Among 12 crystals that contain zinc, we look for one with a formation energy of −0.3579 eV/atom within 0.0700 eV/atom, calculating the formation energy with SevenNet-0 in SevenNet for one candidate at a time. For each candidate, the volume per atom is already known from earlier calculations:

\begin{tabular}{lrr}
\hline
candidate & structure & volume per atom (Å³) \\
\hline
Na2ZnGeO4 & C222\_1 & 14.12 \\
CeZnCuO4 & I4mm & 12.44 \\
MgZn2Te3 & P3m1 & 31.14 \\
Mg6ZnO7 & R-3m & 9.72 \\
Li2ZnGe & Cmcm & 17.02 \\
Ba2ZnS3 & P-6 & 37.68 \\
Sr2Mn2ZnSn3 & I4mm & 26.93 \\
ZnInNiSb & P3m1 & 19.64 \\
ZnCdSe2 & P3m1 & 26.71 \\
ZnHgTeS & R3m & 28.21 \\
Zn3Te2Se & P3m1 & 27.57 \\
Zn4SiGeO8 & I-4 & 12.23 \\
\hline
\end{tabular}

Earlier results for crystals that contain zinc show that those with a larger volume per atom mostly have a higher formation energy. This guides the choice of candidates.

1. The first candidate is CeZnCuO4, and its formation energy comes out as −1.8699 eV/atom.
2. The result is too low. A larger volume per atom points to ZnHgTeS, with 28.21 Å³, and the calculation gives −0.3120 eV/atom.

This crystal is the one the search looks for, so it ends here.